Finding the pressure that gives NbRu3 (Cu3Au type) the wanted maximum zone-centre phonon frequency without LO shift

Goal: find the pressure at which the maximum zone-centre phonon frequency without LO shift of NbRu3 (Cu3Au type) is 220.08 cm⁻¹, give or take 1.00 cm⁻¹. The calculations are done with PBEsol in GPAW 26.7.0. The available settings are 0, 2.5, 5, 7.5 and 10 GPa, and no others can be run.

Starting at 0 GPa, we get 208.96 cm⁻¹. With the first run at one end of the range and its value too low, the remaining choices all lie on one side. Running 5 GPa gives 219.67 cm⁻¹. The target of 220.08 cm⁻¹ is met within the tolerance, and the search ends here.